**Which of the crystals of four elements comes closest to a target band gap?**

Among 9 crystals of four elements, one with a band gap of 0.54 eV, within 0.07 eV, is to be found. Candidates are calculated one by one with r2SCAN+D3(BJ) in VASP. The crystal structures used here had been relaxed beforehand with HSE06. The mean atomic mass is already known for every candidate, as listed below.

```
candidate,mean atomic mass (u)
BaSrLi2Bi2 (P-3m1),109
Zn3Cd2Se4S (R3m),77
GaInAsP (Pmm2),73
Mg2Zn3Se4S (R3m),59
Zn3Hg2Se4S (R3m),95
CdHgC2N4 (P-3m1),49
Zn2GaAgSe4 (I-42m),78
Zn3Be2Se4S (R3m),56
Zn2AlAgSe4 (I-42m),73
```

Among crystals of four elements, a higher mean atomic mass mostly goes with a smaller band gap, according to earlier results. This helps us choose the next candidate.

The first candidate is Zn2AlAgSe4, and its band gap comes out as 1.62 eV. The result is above the target. The next candidate should have a higher mean atomic mass, so we take Zn3Hg2Se4S (95 u) and obtain 0.40 eV. We are below the target, so we move to Zn2GaAgSe4, with a lower mean atomic mass of 78 u. Its result is 1.21 eV. Let us take stock. The rule behind the search, applied to the results we have, says the wanted crystal should have a mean atomic mass from 78 u to 95 u. Checking the untried candidates shows that none has a value there. The search therefore finishes without a match, and the closest result is still Zn3Hg2Se4S's, at 0.40 eV.